One candidate at a time, SevenNet-0 calculations in SevenNet give the bulk modulus of 10 crystals of space group P-3m1, until one reaches 187 GPa within 8 GPa.

Each candidate's mean nearest-neighbour distance, as obtained in earlier calculations, is given in the table.

| candidate | mean nearest-neighbour distance (Å) |
|---|---|
| Al3CoRh2 | 2.54 |
| Pb2SeS | 3.05 |
| ScHf2C3 | 2.31 |
| Mg3P2 | 2.59 |
| CuPdSn2 | 2.69 |
| AlGaCu2O4 | 1.90 |
| Mg3SeO2 | 2.30 |
| HfTa2C3 | 2.26 |
| Fe8CoNi3 | 2.39 |
| LaTiAl2O6 | 1.94 |

In crystals of space group P-3m1, earlier results link a larger mean nearest-neighbour distance mostly to a lower bulk modulus. This trend guides which candidate comes next. The bulk modulus of Fe8CoNi3, the first candidate, comes out as 260 GPa. This is too high, so a crystal with a larger mean nearest-neighbour distance is next: CuPdSn2, at 2.69 Å. It gives 90 GPa. A linear estimate from the last two results gives a mean nearest-neighbour distance of about 2.52 Å. The closest remaining candidate, Al3CoRh2 at 2.54 Å, yields 182 GPa. The result is within tolerance, and the search ends with this crystal after three runs.